We search 15 films that contain oxygen for a crystal whose ionisation energy is 6.1 eV to within 0.2 eV. Each candidate is calculated separately with PBE, using Quantum ESPRESSO 7.5. Earlier calculations provide the mean nearest-neighbour distance of all candidates, listed here.

\begin{tabular}{lrrr}
\hline
candidate & crystal structure & film & mean nearest-neighbour distance (Å) \\
\hline
SiCO4(110) & C222\_1 & 13.5 Å & 1.40 \\
Cs2HgO2(110) & I4/mmm & 9.6 Å & 2.34 \\
In2O3(0001) & R-3c & 7.4 Å & 2.09 \\
LaAuO2(11-20) & R-3m & 3.9 Å & 2.07 \\
ScGaO3(001) & C2/m & 11.7 Å & 1.89 \\
Ba2TiO4(001) & I4/mmm & 6.7 Å & 2.22 \\
RbLaO2(11-20) & R-3m & 5.6 Å & 2.48 \\
Si4SeO7(110) & – & 12 Å, Se at the surface & 1.66 \\
GePbO4(010) & Cmmm & 6.9 Å & 1.99 \\
CaO(110) & rock salt & 6.8 Å & 2.24 \\
SrSb2O6(11-20) & P-31m & 8.0 Å & 2.02 \\
HfSiO4(110) & F-43m & 5.8 Å & 1.69 \\
TiSiO4(010) & Cmmm & 6.4 Å & 1.79 \\
LiAlO2(11-20) & R-3m & 7.1 Å & 1.88 \\
Si2SO3(100) & – & 8 Å, S at the surface & 1.83 \\
\hline
\end{tabular}

We can use a trend from earlier results for films that contain oxygen: those with a larger mean nearest-neighbour distance mostly show a lower ionisation energy.

SrSb2O6(11-20) is the first candidate. Its result is 7.1 eV.

Since the result is above the target, the next candidate should have a larger mean nearest-neighbour distance. We choose Ba2TiO4(001) (2.22 Å), which gives 3.3 eV.

A linear estimate from the last two results places the target near a mean nearest-neighbour distance of 2.07 Å. The nearest remaining candidate is LaAuO2(11-20) (2.07 Å), which yields 4.9 eV.

The outcome of this search is negative. Based on the results in hand and on the rule that steered the choice of candidates, we expected the right crystal to have a mean nearest-neighbour distance somewhere between 2.02 Å and 2.07 Å. The remaining candidates all lie outside that range, so no further run was set up. Of the crystals computed, SrSb2O6(11-20) gave the nearest value, 7.1 eV.